A target ionisation energy among films with (110) faces

Among 11 films with (110) faces, we search for one whose ionisation energy is 6.72 eV within 0.09 eV. The candidates are calculated one by one with PBEsol, using GPAW. All structures used here were first relaxed with PBE.

Earlier calculations provide the band gap of every candidate, as summarized in the following table.

<table>
<tr><th>candidate</th><th>crystal structure</th><th>film</th><th>band gap (eV)</th></tr>
<tr><td>Ga5Sb3As2(110)</td><td>–</td><td>11 Å, As at the surface</td><td>0.3</td></tr>
<tr><td>AlSb(110)</td><td>zinc blende</td><td>17.6 Å</td><td>0.7</td></tr>
<tr><td>Cd2TeS(110)</td><td>–</td><td>9 Å, S at the surface</td><td>0.9</td></tr>
<tr><td>CsRbPtCl6(110)</td><td>F-43m</td><td>7.4 Å</td><td>2.1</td></tr>
<tr><td>Hf2Sn3O10(110)</td><td>–</td><td>7 Å, Hf at the surface</td><td>1.7</td></tr>
<tr><td>Li2BrCl(110)</td><td>P4/mmm</td><td>10.7 Å</td><td>5.4</td></tr>
<tr><td>Y2Si2O7(110)</td><td>C2/m</td><td>16.3 Å</td><td>4.2</td></tr>
<tr><td>Ba2S3(110)</td><td>I4_1md</td><td>6.5 Å</td><td>1.7</td></tr>
<tr><td>ZnBeO2(110)</td><td>I-42d</td><td>4.6 Å</td><td>2.7</td></tr>
<tr><td>InSb(110)</td><td>–</td><td>12 Å, Sb at the surface</td><td>0.5</td></tr>
<tr><td>LiSi2N3(110)</td><td>Cmc2_1</td><td>13.8 Å</td><td>3.7</td></tr>
</table>

Among films with (110) faces, a larger band gap mostly goes with a higher ionisation energy, according to earlier results. This guided which candidate to try next.

The first candidate is LiSi2N3(110), and its ionisation energy comes out as 5.57 eV.

Since the value is too low, the next choice is Li2BrCl(110), with a larger band gap of 5.4 eV. Its result is 6.75 eV.

This is the crystal we were looking for, so the search ends here.